The question is which of 15 crystals of space group P3m1 that contain phosphorus has a minimum direct gap of 1.64 eV, within 0.07 eV. I calculate the minimum direct gap with PBEsol in SIESTA, one candidate at a time. For each candidate, the mean nearest-neighbour distance is known from earlier calculations:

\begin{tabular}{lr}
\hline
candidate & mean nearest-neighbour distance (Å) \\
\hline
In3AsP2 & 2.5748 \\
GaIn2AsP2 & 2.4829 \\
Ga2InP3 & 2.3965 \\
AlInP2 & 2.4375 \\
Ga2AsP & 2.4039 \\
Al3SbP2 & 2.4257 \\
AlInAsP & 2.4490 \\
Al2AsP & 2.4116 \\
Al2GaP3 & 2.3747 \\
GaIn5P6 & 2.5105 \\
Al3Ga3As5P & 2.4410 \\
Al3SbAsP & 2.4615 \\
Al3AsP2 & 2.3926 \\
Al3As2P & 2.4211 \\
AlGa2P3 & 2.3726 \\
\hline
\end{tabular}

Earlier results for crystals of space group P3m1 that contain phosphorus show that those with a larger mean nearest-neighbour distance mostly have a smaller minimum direct gap. This relation guides the choice among the candidates.

The first candidate is GaIn5P6, with a minimum direct gap of 0.42 eV. Below the target, so next comes Al3As2P, whose mean nearest-neighbour distance is smaller at 2.4211 Å. It gives 2.19 eV. The straight line through the last two results meets the target near a mean nearest-neighbour distance of 2.4489 Å, so I ran AlInAsP, whose mean nearest-neighbour distance of 2.4490 Å is the closest left. It gives 1.21 eV. A straight line through the last two results puts the target at a mean nearest-neighbour distance of about 2.4368 Å. Of the remaining candidates, AlInP2 comes nearest (2.4375 Å), and it gives 1.62 eV. The result meets the target value 1.64 eV, so this is the crystal I was looking for.